Finding the thickness of a film with (11-20) faces that gives HfMoN2 (P-6m2) a chosen density of states near the Fermi level

Calculations with PBEsol, run in Quantum ESPRESSO, can tell us at which thickness of a film with (11-20) faces the density of states near the Fermi level of HfMoN2 (P-6m2) comes to 0.55 states/eV per atom, within a tolerance of 0.01 states/eV per atom. Only the following settings can be computed: 4.4, 5.9, 7.3 and 8.8 Å.

Starting at 8.8 Å, the calculation returns 0.45 states/eV per atom. The first run already used a setting at one end of the available range, and its result came out too low. That leaves only settings on one side to try, so the next run uses 5.9 Å. It gives 0.59 states/eV per atom. The target lies between the results at 5.9 Å and 8.8 Å, so the next run is at 7.3 Å, between the two. It gives 0.55 states/eV per atom. That result lies within the tolerance, and the search ends here, after three runs.